This memo reports a search for the share of In replaced by Sc at which AlGa4In3As8 (Pm) has a band gap of 0.7 eV, to within 0.1 eV. All runs use HSE06 in VASP. Only the following settings can be checked: 0, 33.3, 66.7 and 100 %.

Run 1 was made at 100 % and gave 1.4 eV.

Run one was made at the end of the range and returned too high a value. That leaves settings on one side only. 66.7 % comes next and gives 1.2 eV.

Right direction, but short of the target. Going on to 33.3 % gives 0.9 eV.

On a linear estimate the target lies at about 11 %. Running at the nearest available setting, 0 %, yields 0.7 eV.

The result meets the target (0.7 eV) within tolerance. Search complete.